Task: search 9 crystals of space group Pnma for an effective hole mass of 0.6 mₑ within 0.1 mₑ, running r2SCAN+D3(BJ) in the unnamed code for one candidate at a time.

Below, band gap for each candidate, taken from earlier calculations.

```
candidate  band gap (eV)
SeC2S2N2             2.4
LaF3                 7.3
Te2C                 0.9
BiBrO                3.1
H4SeCN2              3.3
BiTeBr               1.5
BiSeBr               1.9
In2Se3               1.3
CO2                  7.3
```

Earlier results for crystals of space group Pnma show band gap and effective hole mass mostly rising together: a larger band gap, a larger effective hole mass. The next candidate is chosen accordingly.

First, BiTeBr. Its effective hole mass comes out as 1.6 mₑ. Since the value is too high, Te2C follows, its band gap being smaller at 0.9 eV. It yields 0.6 mₑ. This is the crystal sought, found after two runs.